Searching crystals that contain indium for a wanted band gap

Here we ask which of 12 crystals that contain indium comes within 0.090 eV of a band gap of 1.405 eV. Calculations with r2SCAN in VASP are run for one candidate after another. Before these calculations, all structures were relaxed with PBE.

The following table gives the known mean atomic mass for every candidate.

| candidate | structure | mean atomic mass (u) |
|---|---|---|
| YAl2InN4 | Cmmm | 39 |
| Al3Ga4InO12 | R3 | 33 |
| Al4In | R-3m | 45 |
| ScGaInSb3 | I4mm | 99 |
| Al3GaIn2N6 | Cm | 39 |
| YAl2InN4 | P3m1 | 39 |
| GaInSb2 | R-3m | 107 |
| In4CuAg | I422 | 105 |
| AlInNi2 | P4/mmm | 65 |
| Ga3In2AsP4 | Imm2 | 64 |
| ScInCu2O4 | P312 | 44 |
| ZnIn2SiO6 | R-3 | 42 |

Earlier results for crystals that contain indium show that those with a higher mean atomic mass mostly have a smaller band gap. We use this to guide the choice among the candidates.

The search opens with Ga3In2AsP4, whose calculated band gap is 1.088 eV. We are too low, which points to a crystal with a lower mean atomic mass. With 45 u, Al4In fits, and it gives 0.000 eV. With Al4In we ended up further from the target, contrary to the rule of thumb. Clearly mean atomic mass does not decide everything, and we continue. We are too low, which points to a crystal with a lower mean atomic mass. With 33 u, Al3Ga4InO12 fits, and it gives 3.717 eV. We are too high, which points to a crystal with a higher mean atomic mass. With 42 u, ZnIn2SiO6 fits, and it gives 2.160 eV. A linear estimate from the last two results suggests a mean atomic mass of roughly 46 u. ScInCu2O4, with 44 u, is the nearest candidate left, and its result is 1.462 eV. ScInCu2O4 meets the target with 1.462 eV, after five runs.